For NaAlSi2O6 (C2/c), I need the biaxial strain in the (001) plane that brings the volume per atom to 10.28 Å³, within 0.02 Å³. The runs use PET-OMat-S+D3(BJ) in UPET 0.3.1. My choice is limited to -1.5, -0.75, 0, +0.75 and +1.5 %.

Starting point 0 %. Result: 10.16 Å³. I need to correct a value that is too low. Given that stretching a crystal usually gives it more volume, the setting to try is +0.75 %. It yields 10.28 Å³. This result is within the tolerance, so no further runs are needed.